Which of these 12 crystals with the wurtzite structure has a Debye temperature of 177.28 K, within 10.00 K? I calculated the Debye temperature one candidate at a time with PBEsol in GPAW 26.7.0.

The candidates, with their mean atomic mass, which is known already:

| candidate | mean atomic mass (u) |
|---|---|
| SiSn | 73.4 |
| SnC | 65.4 |
| CdS | 72.2 |
| GaAs | 72.3 |
| MgSe | 51.6 |
| MgO | 20.2 |
| CdO | 64.2 |
| CdSe | 95.7 |
| GaSb | 95.7 |
| MgTe | 76.0 |
| CdTe | 120.0 |
| InAs | 94.9 |

Past results on crystals with the wurtzite structure point one way. A higher mean atomic mass usually comes with a lower Debye temperature, and that helps decide what to try. The first run is for CdO: 208.10 K. The result is above the target, so the next candidate should have a higher mean atomic mass. CdS has 72.2 u and comes out at 218.65 K. Against the rule of thumb, CdS moved away from the target. Mean atomic mass is a guide, not the whole story. Since the result was too high, the next candidate was chosen with a higher mean atomic mass. This was SiSn (73.4 u), which gave 321.01 K. With SiSn, the result moved off target despite its mean atomic mass. The search goes on. Since the value lies above the target, we turn to a crystal with a higher mean atomic mass, namely CdSe with 95.7 u, and obtain 182.33 K. That is the one. Finished after four runs.